For Cu5Br4F (I4/mmm), we look for the pressure at which the lattice parameter c comes to 4.9897 Å within 0.0070 Å. All runs use WC and are done in SIESTA. Runs can be done at 0, 3, 6 and 9 GPa, but not at any setting in between or beyond.

The search begins at 0 GPa, with a result of 5.1233 Å. So far the value is too high. Since pressure usually shortens the lattice parameters, the next setting to try is 3 GPa, which gives 5.0733 Å. A linear estimate from the last two runs points to about 8.0 GPa. We use 9 GPa, the nearest setting we can run, and obtain 4.9852 Å. That meets the target of 4.9897 Å. The search is complete after three runs.

For reference, here are all the runs in the order they were carried out.

```
pressure (GPa),c (Å)
0,5.1233
3,5.0733
9,4.9852
```